We sought the pressure at which the maximum zone-centre phonon frequency without LO shift of HSeC2 (C2/c) reaches 3238.1 cm⁻¹, within 2.0 cm⁻¹, using r2SCAN+D3(BJ) calculations in the unnamed plane-wave code. Runs are available at 0, 2, 4, 6 and 8 GPa and at no other settings.

The first run, at 0 GPa, gives 3223.3 cm⁻¹. An undershoot at the very first run, which used the outermost setting, leaves a single direction open. Moving one step in that direction, to 4 GPa, gives 3249.8 cm⁻¹. From the last two runs, a linear estimate puts the target at approximately 2.2 GPa. At 2 GPa, the closest available setting, the value is 3237.9 cm⁻¹. As this falls within the tolerance, the search stops, having taken three runs in total.

The table below lists all the calculations described above in the order in which they were carried out.

```
pressure (GPa)	max. phonon at Γ, no LO shift (cm⁻¹)
0	3223.3
4	3249.8
2	3237.9
```